### Dependence of the minimum direct gap of SiO2 (rutile) on strain along [100] under uniaxial stress

Calculations with PBE in Quantum ESPRESSO 7.5 are used to determine the strain along [100] under uniaxial stress at which SiO2 (rutile) has a minimum direct gap of 5.093 eV, within 0.008 eV. Because the runs were restricted to -1.6, -0.8, 0, +0.8 and +1.6 %, intermediate settings are not considered here.

Starting at 0 %, the calculation returns 5.075 eV. With the result below the target and no direction yet known, a second run at +1.6 % is needed. It gives 5.009 eV.

According to a linear estimate from the last two runs, the target lies at about -0.44 %. A run at the nearest available setting, -0.8 %, gives 5.117 eV. The target 5.093 eV falls between the results for -0.8 % and 0 %, which are adjacent settings. Both miss the tolerance. Closest: 0 %, at 5.075 eV. A straight line between the two results crosses the target near -0.34 %.